### Using the biaxial strain in the (001) plane to bring the volume per atom of BaSrTi2O6 (P4/mmm) to a wanted value

Problem: at which biaxial strain in the (001) plane does the volume per atom of BaSrTi2O6 (P4/mmm) reach 12.96 Å³, within 0.02 Å³? We answer this with PET-OMat-S calculations in UPET 0.3.1. Calculations are available only at the following settings: -0.8, 0, +0.8 and +1.6 %.

We begin at 0 % and obtain 12.69 Å³. Recall that stretching a crystal usually gives it more volume. The value so far being too low, the next run takes +1.6 %, and the result is 12.96 Å³. Here the result meets the target within the tolerance, and the search is complete after two runs.